**Matching a set minimum direct gap within crystals of space group Cm**

We look among 16 crystals of space group Cm for one whose minimum direct gap is 0.540 eV, to within 0.050 eV. Each candidate is calculated separately with rev-vdW-DF2 in VASP.

From earlier calculations, the formation energy of each candidate is already known:

```
candidate     formation energy (eV/atom)
Sb4Te3S3                         -0.2132
Sn8Se7S                          -0.4885
GaB5P2N4                         -0.3570
BaSn3O4                          -1.6615
BiSbTe2S                         -0.2263
Al3B3PN5                         -0.7136
Al8Te2Se3S3                      -0.7101
Ga2InTeSe2                       -0.4347
Sn7PbO8                          -1.3179
Al2SeS                           -0.8168
Sb2Te2S                          -0.1427
Sc6Sn3Te11Se                     -0.9472
Ga2SeS                           -0.5848
SbP5                              0.0722
GeBiSbS4                         -0.3676
In6TeSe2S3                       -0.4955
```

Earlier results for crystals of space group Cm show that those with a higher formation energy mostly have a smaller minimum direct gap. That guides the choice here.

First candidate: Sn7PbO8. Its minimum direct gap comes out at 1.280 eV. Too high. So next a crystal with a higher formation energy: Al2SeS, whose formation energy is -0.8168 eV/atom. It gives 2.312 eV. Al2SeS moves us away from the target instead of toward it. The formation energy alone does not settle it. We go on searching. Since that is too high, we pick a crystal with a higher formation energy, namely Sb2Te2S at -0.1427 eV/atom. It gives 0.354 eV. Linear estimate from the last two results: a formation energy of about -0.2067 eV/atom. The closest remaining candidate is Sb4Te3S3 (-0.2132 eV/atom). Result: 0.567 eV. This crystal meets the condition, and the search ends here.